For Si7Ge (Cm), the lattice parameter c is to be brought to 6.7717 Å, within 0.0020 Å, by choice of share of Si replaced by Al. Each run is a calculation with CHGNet 0.3.0 in the chgnet package. The calculations are restricted to the settings 0, 3.57, 7.14 and 14.29 %.

First run: 0 %, result 6.7364 Å. The first run, made at the end of the available range, gave too low a value. This leaves the settings on one side only. Of these, 3.57 % is next, and it yields 6.7417 Å.

Not yet far enough. Continuing to 7.14 % yields 6.7475 Å. The value moved toward the target but did not reach it. Going further, to 14.29 %, gives 6.7717 Å. The tolerance is met, so no further run is needed.